For SnPbTeSe (R3m), the pressure is varied until the volume per atom is within 0.1 Å³ of 28.1 Å³. The runs use PBEsol in VASP 6.6.1. Only the following settings can be computed: 0, 1, 2 and 3 GPa.

The initial run is at 0 GPa. It gives 29.7 Å³. So far the result is too high. It is known that pressure lowers the volume per atom. This points to 2 GPa as the next setting, and it gives 28.6 Å³.

A straight line through the last two runs reaches the target at about 2.9 GPa. The nearest available setting is 3 GPa, which gives 28.1 Å³. The result lies close enough to the target of 28.1 Å³, so no further run is needed.